## Progress on adjusting share of In replaced by Ga to bring the Young's modulus of In2AsP (P-4m2) to a target value

We want to find the share of In replaced by Ga at which the Young's modulus of In2AsP (P-4m2) comes to 57.3 GPa, to within 1.0 GPa, using SevenNet-0 calculations in SevenNet 0.13.0. Only the settings 0, 25, 50, 75 and 100 % are available for runs.

Our first calculation was done at 100 %. It gives 77.8 GPa. The first run already used the setting at the end of the range, and its value came out too high. Only settings on one side remain, so the next run used 50 %, which gave 66.1 GPa. The last step went the right way but not far enough, so the next run is at 25 %, further on. It gives 60.6 GPa. The last two runs define a straight line that crosses the target at about 10 %. At 0 %, the closest setting we can use, the result is 57.8 GPa. The value is within the tolerance, and we stopped the search at this point, after four runs in total.